## Which biaxial strain in the (0001) plane gives AlGaIn2O6 (R3) the wanted mean nearest-neighbour distance

Here is how I found the biaxial strain in the (0001) plane at which AlGaIn2O6 (R3) has a mean nearest-neighbour distance of 1.9784 Å, to within 0.0020 Å. All runs were done with PET-OMAD-S+D3(BJ) in UPET 0.3.1. Bear in mind that the calculations can be set up at -1.2, 0, +1.2 and +2.4 % and at no other settings.

My starting point was 0 %, and the result there was 1.9671 Å. Since the value was too low and stretching a crystal usually moves its atoms apart, the sensible next step was +2.4 %. It gave 1.9898 Å. Drawing a straight line through the last two results puts the target at roughly +1.2 %. The closest setting I could use was +1.2 %, and there the result was 1.9782 Å. Since this lies within the tolerance, the search was complete after three runs.